**Which biaxial strain in the (10-10) plane gives SiC (P6_3mc) the wanted lattice thermal conductivity at 300 K**

I looked for the biaxial strain in the (10-10) plane that gives SiC (P6_3mc) a lattice thermal conductivity at 300 K of 376.7 W/(m K), allowing 4.0 W/(m K) either way. The calculations use PET-MAD-S 1.6 in UPET. The available runs cover -1, -0.5, 0, +0.5 and +1 % and nothing in between.

The run at +1 % comes out at 355.9 W/(m K). My first run used a setting at one end of the available range, and the value came out too low. That left only the settings on one side. I ran 0 % next, and it gave 396.6 W/(m K).

The linear estimate from the last two points is +0.49 %. I take +0.5 % as the nearest available setting. It gives 375.0 W/(m K). This result meets the target within the tolerance, and three runs were enough.